HfTi2MoSi4 (Pmm2): which pressure gives a mean nearest-neighbour distance of 2.5786 Å, to within 0.0009 Å? Calculations with PBE in VASP should answer this. We are restricted to 0, 2, 4 and 6 GPa. Any other setting cannot be run.

Run 1, at 0 GPa, gives 2.5897 Å. 4 GPa next, because the value is too high and pressure usually brings the atoms closer together. Result: 2.5791 Å. Inside the tolerance, so search finished. Total: two runs.